The task is to find a crystal with a Debye temperature of 257.6 K, within 20.0 K, among 11 crystals of three elements. Calculations run one by one with PBEsol in the unnamed code.

Table of mean nearest-neighbour distances, one per candidate, from earlier calculations:

| candidate | mean nearest-neighbour distance (Å) |
|---|---|
| Sc2GaN3 (Immm) | 2.1671 |
| MgHg2S3 (Imm2) | 2.4794 |
| Ti3MoN4 (P-6m2) | 2.1240 |
| Cd3Hg2Te5 (R3m) | 2.8123 |
| Zr3Ta5N8 (Amm2) | 2.2038 |
| Cs2ZrI6 (Fm-3m) | 3.1194 |
| KPdF3 (cubic perovskite) | 2.2880 |
| ZrMoN2 (P4/mmm) | 2.2075 |
| SrPdP (P6_3/mmc) | 2.6554 |
| Mo3As2P (P-62c) | 2.4941 |
| ZrNiGe (P6_3mc) | 2.4861 |

Guide for this search: among crystals of three elements, those with a larger mean nearest-neighbour distance mostly have a lower Debye temperature. This comes from earlier results.

Candidate 1 is ZrMoN2. The calculated Debye temperature is 590.9 K. The result is above the target. SrPdP has a larger mean nearest-neighbour distance (2.6554 Å) and is tried next. It gives 293.4 K. Linear estimate from the last two results: mean nearest-neighbour distance of about 2.7093 Å. Nearest remaining candidate: Cd3Hg2Te5, 2.8123 Å. Result: 149.5 K. Search ended without a match. From the results so far and the search rule, the wanted crystal should have a mean nearest-neighbour distance between 2.6554 Å and 2.8123 Å. No untried candidate has a mean nearest-neighbour distance in that range. Closest result: SrPdP, at 293.4 K.